Among 11 crystals that contain carbon, we seek a crystal whose mean nearest-neighbour distance equals 2.183 Å to within 0.020 Å. Candidates are calculated one after the other with PET-OMat-S, using UPET.

The table below gives the known mean atomic mass of every candidate.

\begin{tabular}{lrr}
\hline
candidate & structure & mean atomic mass (u) \\
\hline
Ge5C7 & Cm & 37.27 \\
Ta3VC4 & Pm-3m & 80.23 \\
TiWC2 & R-3m & 63.93 \\
TaNb3C2N2 & I4/mmm & 63.96 \\
TiC & zinc blende & 29.94 \\
NbSi4C5 & R3m & 26.53 \\
Ta3Mo3C4 & P3m1 & 87.87 \\
Os2B3C & Pmn2\_1 & 70.82 \\
MnCO3 & R-3c & 22.99 \\
Si2GeC3 & P3m1 & 27.47 \\
Ta4CN & P2\_1/m & 124.97 \\
\hline
\end{tabular}

For crystals that contain carbon, previous calculations indicate that the mean nearest-neighbour distance is mostly larger where the mean atomic mass is higher. The candidates are selected on this basis. Starting with Os2B3C, one obtains 1.872 Å. Too low a result calls for a higher mean atomic mass. The candidate Ta3Mo3C4, at 87.87 u, gives 2.160 Å. Since the value is too low, the search moves to a higher mean atomic mass and takes Ta4CN (124.97 u), which yields 2.185 Å. With this result the search among the crystals is complete, after three runs.